**Which of the crystals that contain hydrogen has the wanted band gap**

Which of 10 crystals that contain hydrogen comes to a band gap of 2.63 eV, within 0.20 eV, is found by calculating the candidates one after another with PBE+D3(BJ) in the unnamed code. The table below gives the volume per atom for each candidate, taken from earlier calculations.

```
candidate,structure,volume per atom (Å³)
BH8C2N,P-1,7.9
MgH2,rutile,9.8
HCCl3,Pnma,21.0
Zr4HSe8,P-3m1,21.8
H4C2O,P2_1/c,9.1
HSe12,C2,23.0
H7C2SN,Cc,9.4
SnH3,ReO3 type,15.2
MgPH6NO5,Pmn2_1,8.4
H4C6NClO2,P1,11.3
```

Previous results for crystals that contain hydrogen point to a pattern. Those with a larger volume per atom tend to have a smaller band gap, and this pattern steers the search.

The first candidate is Zr4HSe8, whose band gap comes out at 0.00 eV. The result is below the target. Turning to a crystal with a smaller volume per atom, we pick H4C6NClO2 (11.3 Å³) and get 3.10 eV. This is too high, so the next candidate should have a larger volume per atom: SnH3, with 15.2 Å³. It gives 0.00 eV. No crystal turns up at the end of this search. What the calculations have shown, combined with the rule used to pick candidates, is that the right volume per atom should fall between 11.3 Å³ and 15.2 Å³. None of the candidates still untested has a value in that interval. Among the three runs carried out, H4C6NClO2 came nearest, at 3.10 eV.